This search concerns NaTi2BiO6 (R3): which biaxial strain in the (0001) plane gives a mean nearest-neighbour distance of 1.9599 Å, within 0.0020 Å? Each run is an r2SCAN calculation in VASP 6.6.1. We can only run the calculations at -2.4, -1.2, 0, +1.2 and +2.4 %.

The first run, at 0 %, gives 1.9731 Å.

So far the result is too high. We know that stretching a crystal usually moves its atoms apart, so the next run uses −1.2 %. It gives 1.9651 Å.

A linear estimate based on the last two runs gives −2.0 %. Next is −2.4 %, the closest available setting, with a result of 1.9567 Å.

The target of 1.9599 Å lies between the results for −2.4 % and −1.2 %, which are neighbouring settings, but neither result is within the tolerance. The closest is −2.4 %, with 1.9567 Å. A straight line between the two results reaches the target at about −1.9 %.